Target lattice parameter a for Ta2B (I4/mcm) through adjustment of the share of B replaced by C

We want to find the share of B replaced by C at which Ta2B (I4/mcm) has a lattice parameter a of 5.59 Å, give or take 0.01 Å. The runs use PBEsol in the unnamed plane-wave code. The choice is limited to 0, 25, 50, 75 and 100 %. Runs at other settings are not possible.

We start at 0 % and obtain 5.76 Å. Because the first run already sat at the end of the range and came out too high, every remaining setting lies on one side of it. We therefore continued with 25 % and obtained 5.69 Å. Drawing a straight line through the last two results, we expect the target at about 61 %. The nearest setting we can use is 50 %, and it gives 5.64 Å. The last two points, joined by a straight line, suggest about 75 %. We take the nearest available setting, 75 %, which gives 5.57 Å. The search ends without a match. The target of 5.59 Å falls between the results for 50 % and 75 %, which are neighbours among the available settings, yet both miss it by more than the tolerance. Of the two, 75 % comes closest at 5.57 Å. Interpolating linearly, the target would be reached at about 68 %.